Using the unnamed code and PBEsol, a series of runs was performed on NiSb (NiAs type) to locate the pressure at which its Drude plasma energy equals 6.844 eV within 0.030 eV. The setting may take the values 0, 5, 10, 15 and 20 GPa and no others.

At 0 GPa, the initial calculation yields 6.345 eV. The value from the first run, taken at an end of the range, was too low. Since the search cannot go further in that direction, it proceeds to 10 GPa, where the value is 6.640 eV. From a linear estimate based on the last two runs, about 16.9 GPa is expected to give the target. The calculation is therefore run at 15 GPa and returns 6.730 eV. According to a straight line through the last two values, the target should be met at roughly 21.3 GPa. The run at 20 GPa, the nearest setting available, gives 6.845 eV. This value meets the target within the tolerance, and the search is therefore complete.

The complete set of runs, in the order in which they were made, is given in the following table.

| pressure (GPa) | Drude plasma energy (eV) |
|---|---|
| 0 | 6.345 |
| 10 | 6.640 |
| 15 | 6.730 |
| 20 | 6.845 |